# Tuning the lattice parameter a of CdZnS2 (P-4m2) by pressure

Calculations with PBEsol in VASP were used to determine at which pressure the lattice parameter a of CdZnS2 (P-4m2) came to 3.914 Å, within 0.002 Å. Only the settings 0, 0.5, 1 and 2 GPa were available for the runs.

The search began at 2 GPa, which gave 3.894 Å. Because pressure usually shortens the lattice parameters, and the value obtained so far was too low, the appropriate next setting was 0.5 GPa. It gave 3.922 Å. A straight line through the last two runs reached the target at about 0.93 GPa. The nearest available setting was 1 GPa, which gave 3.913 Å. This was within the tolerance, and the search ended there.